Objective: identify which of 11 crystals of space group C2/m that contain copper has a Debye temperature of 370.3 K, within 6.0 K. The Debye temperature is calculated for one candidate at a time with EAM in LAMMPS 22 Jul 2025. Values of mean nearest-neighbour distance for all candidates are available from earlier calculations and are given in the table.

| candidate | mean nearest-neighbour distance (Å) |
|---|---|
| Ta4Co7Cu | 2.53 |
| CoNi2Cu | 2.50 |
| CoCu2Ag | 2.59 |
| CoCu2 | 2.52 |
| Ni2Cu5 | 2.52 |
| CoCu5 | 2.54 |
| Co3NiCu2 | 2.51 |
| Cu6Ag | 2.55 |
| CuAgPd2 | 2.71 |
| Co2Cu2Ag | 2.57 |
| CoNiCu | 2.49 |

The choice is guided by earlier results for crystals of space group C2/m that contain copper: in these, the Debye temperature is mostly lower where the mean nearest-neighbour distance is larger.

Run 1, CoCu5: 357.9 K. Below target. Selecting a smaller mean nearest-neighbour distance: CoCu2, mean nearest-neighbour distance 2.52 Å, result 372.1 K. This is the crystal that was looked for. No further candidates are examined.